Search over shear strain between [1-100] and [0001] for a target band gap of InN (wurtzite)

Target: band gap of InN (wurtzite) equal to 0.795 eV, within 0.005 eV. The shear strain between [1-100] and [0001] needed is found from HSE12s calculations in VASP. The crystal structures had been relaxed beforehand with r2SCAN. No settings other than 0, +1.5, +3 and +4.5 % can be run.

The first run is made at +4.5 %. Result: 0.727 eV.

The first run was made at an end of the available range and gave a value that was too low, so only settings on one side remain. +1.5 % was run next and gave 0.796 eV.

This is within the tolerance, and the search ends.